# Candidate crystals of the Cu3Au type for a prescribed maximum zone-centre phonon frequency without LO shift

The search covers 14 crystals of the Cu3Au type. The target is a maximum zone-centre phonon frequency without LO shift of 143 cm⁻¹ with a tolerance of 5 cm⁻¹, and each candidate is calculated singly with r2SCAN in GPAW 26.7.0.

Previous calculations have determined the volume per atom of all candidates. The table gives these results.

| candidate | volume per atom (Å³) |
|---|---|
| Cu3Pt | 12.629 |
| TiPt3 | 15.156 |
| LiGa3 | 16.164 |
| LuIn3 | 23.581 |
| GaIr3 | 14.261 |
| MgIn3 | 24.009 |
| LaIn3 | 27.003 |
| Ni3Au | 12.424 |
| TaW3 | 16.846 |
| ZrZn3 | 16.426 |
| Ti3Cu | 15.534 |
| YGa3 | 19.061 |
| YPt3 | 17.244 |
| CuAu3 | 16.380 |

In crystals of the Cu3Au type, the maximum zone-centre phonon frequency without LO shift and the volume per atom have mostly varied in opposite directions in earlier results. The search relies on this tendency when choosing candidates.

First, TiPt3 is examined. Its maximum zone-centre phonon frequency without LO shift is 170 cm⁻¹.

Too high a value calls for a larger volume per atom. The candidate YPt3, with 17.244 Å³, is calculated next and gives 194 cm⁻¹.

The result for YPt3 moved away from the target, against the rule of thumb. The volume per atom is therefore not all that counts. The search goes on. Since the result is too high, a candidate with a larger volume per atom is chosen. LuIn3 has a volume per atom of 23.581 Å³ and gives 143 cm⁻¹.

With this result the sought crystal is found. The search is complete.